**Finding the pressure that gives Si3N4 (P6_3/m) the wanted minimum direct gap**

For Si3N4 (P6_3/m) I looked for the pressure that gives a minimum direct gap of 6.031 eV, accepting a deviation of up to 0.010 eV. The calculations were done with HSE06@PBE in GPAW. The geometries come from an earlier relaxation with PBEsol. The settings open to me are 0, 5, 10 and 20 GPa. Nothing in between can be run.

The first run, at 5 GPa, gives 6.108 eV. The value is above the target. With only one point I cannot tell which way to move, so I ran a second calculation at 10 GPa, which gives 6.177 eV. The straight line through the last two results meets the target at about −0.6 GPa. At 0 GPa, the closest setting, the result is 6.033 eV. That is within tolerance, so I stopped there.